# Setting the strain normal to the plane of PbSe (rock salt) by varying the biaxial strain in the (001) plane

Which biaxial strain in the (001) plane gives PbSe (rock salt) a strain normal to the plane of -0.30 %, within 0.06 %? We address this with PET-MAD-S 1.6 calculations in UPET 0.3.1. Calculations are available only at -2, -1, +1 and +2 %.

Our first run uses -1 % and returns 0.29 %.

The current result is too high. It is known that a crystal that is stretched in a plane usually gets thinner across it. This points to +1 %, which yields -0.27 %.

The search is complete after two runs, as this result lies within the tolerance.